Which of 14 crystals of 5 elements has a formation energy of −1.4544 eV/atom, within 0.1000 eV/atom? We calculate the formation energy for one candidate at a time. Each run uses PBEsol in VASP 6.6.1.

Previous calculations provide the mean nearest-neighbour distance for all candidates. They are listed in the following table.

| candidate | structure | mean nearest-neighbour distance (Å) |
|---|---|---|
| ZrHfTi2Si6Ge2 | C2 | 2.6001 |
| Sc4GaInBi2N8 | Cmmm | 2.2424 |
| NiPdPt2Si2Ge2 | Pm | 2.4003 |
| SrHfTiPbO6 | Pmmm | 2.1397 |
| Ti2TaPd3SiGe2 | Pm | 2.5058 |
| NaLaHfTiO6 | F-43m | 2.1148 |
| ZrTiSi2N4O2 | P1 | 1.7173 |
| InCo3Cu3Ag3Pd2 | P3m1 | 2.5191 |
| BaSrNiWO6 | F-43m | 2.1134 |
| CsRbNa2Be2F8 | P3 | 1.8479 |
| MnFe4Ni8PdPt2 | Fmm2 | 2.4873 |
| AlGa7Sb2As5P | Pm | 2.4485 |
| NaLaTiSnO6 | P4/mmm | 2.1154 |
| BaSr4Ta2Nb2O15 | P3m1 | 2.0610 |

We know something about crystals of 5 elements from earlier results. Their mean nearest-neighbour distance and formation energy mostly rise together. So a candidate with a larger mean nearest-neighbour distance likely has a higher formation energy.

We begin with NiPdPt2Si2Ge2, which gives −0.5615 eV/atom. We are above the target. Next is Sc4GaInBi2N8, with a smaller mean nearest-neighbour distance of 2.2424 Å. Its result is −0.6955 eV/atom. This is too high. So we pick a crystal with a smaller mean nearest-neighbour distance: BaSr4Ta2Nb2O15, with 2.0610 Å. It gives −3.0957 eV/atom. Draw a straight line through the last two points. It meets the target at a mean nearest-neighbour distance of about 2.1850 Å. We take SrHfTiPbO6, with 2.1397 Å, which gives −2.9365 eV/atom. Look at the range of mean nearest-neighbour distance that the search points to. It runs from 2.1397 Å to 2.2424 Å. This range follows from the results so far and from the rule that guided the search. None of the remaining candidates lies in it. Of all crystals tried in the four runs, Sc4GaInBi2N8 came nearest, at −0.6955 eV/atom. So the search ends without finding the wanted crystal.